Target: formation energy of -0.375 eV/atom, tolerance 0.020 eV/atom, among 16 crystals that contain germanium. Formation energy is computed per candidate, using rVV10 in VASP 6.6.1.

Volume per atom of the candidates, from earlier calculations:

| candidate | volume per atom (Å³) |
|---|---|
| GeSnS2 (P4/mmm) | 23.398 |
| GeBi3SbSe7 (P3m1) | 28.639 |
| Ge2Te (Cmcm) | 29.351 |
| HfGeN2 (R3m) | 13.769 |
| AlGe2SbTe5 (P3m1) | 29.933 |
| SrMoGeO6 (P312) | 13.763 |
| Ti4AlGeC2 (P-6m2) | 13.899 |
| Ge2SeS (Pmc2_1) | 23.698 |
| GePb3Se4 (C2/m) | 31.129 |
| GeSe (wurtzite) | 29.832 |
| GeBi2Sb2Se7 (P3m1) | 28.270 |
| GeTe (R3m) | 29.432 |
| GeS (rock salt) | 20.856 |
| Ge2Sb2Se5 (P-3m1) | 26.343 |
| Ge2SnPbSe4 (Pm) | 27.372 |
| GeSb2Se4 (R3m) | 27.334 |

For crystals that contain germanium, a larger volume per atom has mostly gone with a higher formation energy in earlier results. That trend steers the selection.

GeBi3SbSe7 is run first and gives -0.335 eV/atom. The result is above target, so GeBi2Sb2Se7, with a smaller volume per atom of 28.270 Å³, is next. It gives -0.311 eV/atom. The result for GeBi2Sb2Se7 moved away from the target, against the rule of thumb. Volume per atom is not all that counts. Result too high. Next candidate Ge2SnPbSe4, volume per atom 27.372 Å³, smaller than before. Result -0.361 eV/atom. Target met. This crystal ends the search after three runs.